Search over biaxial strain in the (001) plane for a target maximum zone-centre phonon frequency without LO shift of ZrAlCN (P4/mmm)

Using PBEsol in the unnamed code, I searched for the biaxial strain in the (001) plane at which ZrAlCN (P4/mmm) has a maximum zone-centre phonon frequency without LO shift of 595.0 cm⁻¹, within 1.0 cm⁻¹. Only the settings -1.5, -0.75, 0, +0.75 and +1.5 % are open to calculation here.

My first run was at 0 %, and the result is 610.0 cm⁻¹. Since the result is too high and one run cannot show the direction, I ran a second calculation at −1.5 %. The result is 595.1 cm⁻¹. This is within the tolerance, so I ended the search here.